The target is a mean nearest-neighbour distance of 2.3749 Å for LaCo2P2 (I4/mmm), with a tolerance of 0.0004 Å. The biaxial strain in the (110) plane is varied between runs, each calculated with PBEsol in VASP. At settings other than 0, +1, +2 and +3 %, no runs could be done.

A first run is made at 0 %. It gives 2.3665 Å. The current result is too low, and stretching a crystal usually moves its atoms apart. This fixes the side on which the next setting is chosen. At +2 % the calculation gives 2.3713 Å. Drawing a straight line through the two most recent results gives an estimate of about +3.5 %. At the nearest available setting, +3 %, the value is 2.3748 Å. Since this value satisfies the tolerance, the search terminates after three runs.